Finding the biaxial strain in the (11-20) plane that gives AuSn (NiAs type) the wanted density

At which biaxial strain in the (11-20) plane does the density of AuSn (NiAs type) reach 10.792 g/cm³, within 0.010 g/cm³? Calculations with PBE in Quantum ESPRESSO 7.5 are used to find out. Calculations are available only at 0, +1, +2 and +3 %.

The search begins at +2 %, which gives 10.826 g/cm³. The value so far is too high. Since stretching a crystal usually lowers its density, the next setting is +3 %. It gives 10.755 g/cm³. The search ends without a match. Settings +2 % and +3 % are neighbours, and their results bracket the target of 10.792 g/cm³. Neither is within the tolerance. The nearest result is 10.826 g/cm³, from +2 %. Linear interpolation places the target at about +2.5 %.